### Tuning the minimum direct gap of Cd5Te4Se (I-4) by shear strain between [110] and [001]

For Cd5Te4Se (I-4), the shear strain between [110] and [001] is sought at which the minimum direct gap comes to 1.731 eV, with a tolerance of 0.010 eV. Each run uses PBE0@PBE as implemented in GPAW. The calculations used structures previously relaxed with r2SCAN. The available runs are restricted to the settings 0, +2.25, +4.5 and +6.75 %.

Starting at 0 %, the calculation returns 1.945 eV. Because the initial run was made at the extreme setting and its value was too high, the search could continue in one direction only. At +4.5 % the value is 1.821 eV. A linear estimate from the last two runs places the target near +7.8 %. The closest setting available, +6.75 %, yields 1.730 eV. The result agrees with the target of 1.731 eV within the tolerance, so no further run is needed.